## Matching a wanted surface energy within films with (10-10) faces

Among 16 films with (10-10) faces, the workflow searches for one with a surface energy of 2.8 J/m² within 0.1 J/m². The surface energy is obtained from PET-MAD-S 1.6 calculations in UPET, one candidate at a time.

Previous calculations have determined the mean nearest-neighbour distance of each candidate. These values are collected in the table below.

```
candidate        crystal structure    film  mean nearest-neighbour distance (Å)
PdBi(10-10)              NiAs type   7.4 Å                                 2.79
Zr2CN(10-10)                  R-3m   3.8 Å                                 2.15
TaW2(10-10)              CdI2 type   3.9 Å                                 2.49
InAs(10-10)               wurtzite   7.5 Å                                 2.59
MnCu(10-10)                   R-3m   5.6 Å                                 2.31
YIn2N3(10-10)                P-3m1   5.9 Å                                 2.15
ZnSe(10-10)               wurtzite   3.4 Å                                 2.37
NiCuSb2(10-10)               P-3m1  10.5 Å                                 2.52
MoP(10-10)               NiAs type  11.0 Å                                 2.40
YAlPd(10-10)                 P-62m  12.4 Å                                 2.73
Al3Pt2(10-10)                P-3m1   7.3 Å                                 2.47
CuAu2Sn3(10-10)              P-3m1   7.4 Å                                 2.67
CdTe(10-10)               wurtzite   8.1 Å                                 2.77
Ti2Ga(10-10)              P6_3/mmc   7.7 Å                                 2.62
PtIr(10-10)                   R-3m   6.3 Å                                 2.64
Ta2NbN3(10-10)               P-62c  13.6 Å                                 2.05
```

For films with (10-10) faces, earlier results indicate that the surface energy is mostly lower where the mean nearest-neighbour distance is larger. The search uses this to decide which candidate to try.

The first candidate is CuAu2Sn3(10-10), with a calculated surface energy of 0.7 J/m². The result is below the target. The search therefore moves to a crystal with a smaller mean nearest-neighbour distance, Zr2CN(10-10) (2.15 Å), which gives 2.8 J/m². That meets the target of 2.8 J/m² within the tolerance, and the search stops after two runs.